**Volume per atom among crystals that contain nitrogen**

The target is a volume per atom of 12.30 Å³, within 0.30 Å³. The candidates are 14 crystals that contain nitrogen. They are calculated one after the other with PBE+D3(BJ) in VASP.

For guidance, here is the known mean atomic mass of each candidate:

| candidate | structure | mean atomic mass (u) |
|---|---|---|
| InBSbN | P-6m2 | 65.35 |
| BN | wurtzite | 12.41 |
| In2BrN | R3m | 80.89 |
| AlGa3B4P4N4 | P-6m2 | 28.71 |
| Ti2IBrN2 | Pmm2 | 55.09 |
| LiZr4N4Cl4 | R-3m | 43.82 |
| AlBN2 | P-3m1 | 16.45 |
| MgZnIN | R3m | 57.65 |
| CaMg2N2 | P-3m1 | 23.34 |
| CaN2 | I4/mmm | 22.70 |
| HfTiBrN2Cl | Pm | 61.62 |
| GaSbN2 | P3m1 | 54.87 |
| CdSnN2 | R3m | 64.78 |
| TiIN | Pmmn | 62.92 |

We rely on a trend seen in crystals that contain nitrogen. There, the volume per atom is mostly larger when the mean atomic mass is higher. The trend applies only to crystals that contain nitrogen. First comes BN. The calculated volume per atom is 5.88 Å³. Below target. We move to a higher mean atomic mass and calculate LiZr4N4Cl4, at 43.82 u. This gives 16.49 Å³. By a linear estimate, the target corresponds to a mean atomic mass of about 31.42 u. Among those left, AlGa3B4P4N4 (28.71 u) is closest. The calculation gives 14.67 Å³. Too high. Next comes AlBN2, whose mean atomic mass is lower at 16.45 u. Its result is 12.24 Å³. The result matches the target within the tolerance. The search ends with this crystal after four runs.